This section determines the pressure at which the lattice parameter c of HfPt6Si6 (P6/mmm) reaches 7.796 Å, within 0.004 Å, using PET-OMat-S calculations in UPET. Runs can be carried out at 0, 2.5, 5 and 10 GPa, and at no other setting.

The first run, at 10 GPa, gives 7.736 Å. The value obtained so far is too low. Since pressure usually shortens the lattice parameters, the next run uses 5 GPa, which gives 7.773 Å.

A straight line through the last two runs reaches the target at about 1.9 GPa. The nearest available setting is 2.5 GPa, which gives 7.793 Å. With the result inside the tolerance, the search is complete after three runs.